## Setting biaxial strain in the (010) plane to reach a chosen mean nearest-neighbour distance in CdAuP3 (C2/m)

For CdAuP3 (C2/m), the question is which biaxial strain in the (010) plane yields a mean nearest-neighbour distance of 2.305 Å, within 0.002 Å. The answer is sought through PBEsol calculations performed with GPAW. Only the settings -3, -2, -1 and 0 % are accessible to the calculations.

The run at 0 % returns 2.327 Å. At this stage the result is too high. It is known that stretching a crystal usually moves its atoms apart. The search therefore moves to -1 %, where the value is 2.318 Å. On a linear estimate from the last two runs, about -2.4 % is required. The run at -2 %, closest to this, gives 2.310 Å. A linear estimate from the last two results places the target near -2.6 %. At -3 %, the closest setting available, the value is 2.302 Å. No available setting meets the tolerance. The target of 2.305 Å lies between the results for -3 % and -2 %, which are neighbouring settings, yet neither result is close enough. The nearest is -3 %, with 2.302 Å. Linear interpolation between the two results reaches the target at about -2.6 %.